Among 12 crystals of four elements, one with a band gap of 0.41 eV, within 0.08 eV, is sought. The band gap is obtained with rSCAN in VASP, one candidate per run. Before the present calculations, each structure was relaxed with HSE06. For each candidate, the mean atomic mass is available in advance:

| candidate | structure | mean atomic mass (u) |
|---|---|---|
| ZnAl4As4Se | R3m | 55 |
| GaCdSbTe | R3m | 108 |
| Ga2Ag2TeSe3 | C2 | 90 |
| AlCdSbTe | R3m | 97 |
| SrGe2PbO6 | Fm-3m | 54 |
| In2Ag2TeSe3 | C2 | 101 |
| Ba2LuRuO6 | Fm-3m | 65 |
| KNaNb2O6 | P4/mmm | 34 |
| KNaTa2O6 | P4/mmm | 52 |
| Al2Ag2TeSe3 | C2 | 79 |
| Ba2BiSbO6 | R-3 | 70 |
| Zn2SiSnP4 | I-4 | 50 |

The candidates are crystals of four elements. For such crystals of four elements, earlier results link a higher mean atomic mass with a smaller band gap in most cases. The choice relies on this link.

For the first candidate, Ga2Ag2TeSe3, the band gap comes out as 0.75 eV.

To bring the value down, AlCdSbTe is calculated next, with a higher mean atomic mass of 97 u. It yields 1.40 eV.

For AlCdSbTe, the result departs from the rule of thumb and moves away from the target. Factors besides mean atomic mass play a role here. The search proceeds. Since the value is above the target, a crystal with a higher mean atomic mass is chosen next. This is GaCdSbTe (108 u), which gives 0.21 eV.

Joining the two most recent results by a straight line indicates a mean atomic mass of about 106 u. Among those left, In2Ag2TeSe3 (101 u) lies nearest and gives 0.41 eV.

The result matches the target of 0.41 eV within the tolerance, so this crystal is the one sought.